The aim is to find, among 9 single layers, a crystal whose ionisation energy comes to 7.30 eV within 0.10 eV. The ionisation energy of one candidate at a time is calculated with PBE0@PBE in GPAW. Structural relaxation was done in a separate, earlier step with PBE+D3(BJ), and the values here were computed on the resulting structures.

Values of the band gap for all candidates, taken from earlier calculations, appear in the following table.

```
candidate  band gap (eV)
InS                3.412
BiSbTeSe2          1.992
Bi2Te2Se           1.957
AlGaCl6            6.107
GaSe               3.540
AlCl3              7.777
AgSbBr4            3.450
Bi2TeSe2           2.310
PtSnSe2S2          2.680
```

Since earlier results for single layers show that those with a larger band gap mostly also have a higher ionisation energy, the band gap served as a guide in choosing the next candidate.

The search begins with AgSbBr4, and the calculation gives 7.43 eV. Being above the target, this calls for a smaller band gap. The next candidate is therefore InS, whose band gap of 3.412 eV leads to 7.29 eV. This crystal is the one that was looked for, and the search stopped here.